PBEsol calculations in FLEUR, done one candidate at a time, are used to find which of 8 crystals of space group Fm-3m that contain iodine has a minimum direct gap within 0.060 eV of 0.748 eV. We already have the mean atomic mass for each crystal, as follows.

| candidate | mean atomic mass (u) |
|---|---|
| Cs2AgSbI6 | 126 |
| Cs2PtI6 | 136 |
| Cs2GePbI6 | 131 |
| Cs2TeI6 | 128 |
| Ba2NaIO6 | 52 |
| K2LuAgI6 | 112 |
| Cs2ZrI6 | 124 |
| Rb2LuAgI6 | 122 |

For crystals of space group Fm-3m that contain iodine, earlier results suggest that the minimum direct gap is mostly smaller where the mean atomic mass is higher. We use this as a guide.

Starting with Rb2LuAgI6, we obtain 2.169 eV.

Since the result is above the target, the next candidate should have a higher mean atomic mass. We choose Cs2PtI6 (136 u), which gives 0.405 eV.

A linear estimate from the last two results places the target near a mean atomic mass of 133 u. The nearest remaining candidate is Cs2GePbI6 (131 u), which yields 0.745 eV.

This crystal meets the target within the tolerance, and no further candidates need to be checked.